We wish to determine the pressure that brings the band gap of Al5InN6 (P3m1) to 2.799 eV, to within 0.007 eV. The calculations are made in GPAW with HSE06@PBE. Before these calculations were made, the structures were relaxed with PBEsol. Only the settings 0, 5, 10, 15 and 20 GPa are available for the calculations.

We begin at 0 GPa and obtain 2.627 eV. With the first run at an end of the range and its result too low, the remaining candidates lie on one side. 5 GPa is run next and gives 2.688 eV. A straight line through the last two results reaches the target at about 14.1 GPa. The nearest available setting is 15 GPa, which gives 2.778 eV. The change went the right way but fell short. A further step, to 20 GPa, yields 2.814 eV. The results for 15 GPa and 20 GPa bracket the target of 2.799 eV, and there is no setting between them. Neither result lies within the tolerance. The best we can report is 20 GPa, which gives 2.814 eV, together with a linear estimate of about 17.9 GPa for the setting that would meet the target.

For reference, every run from the preceding steps is collected in the following table, in the order of execution.

```json
[
  {"pressure (GPa)": 0, "band gap (eV)": 2.627},
  {"pressure (GPa)": 5, "band gap (eV)": 2.688},
  {"pressure (GPa)": 15, "band gap (eV)": 2.778},
  {"pressure (GPa)": 20, "band gap (eV)": 2.814}
]
```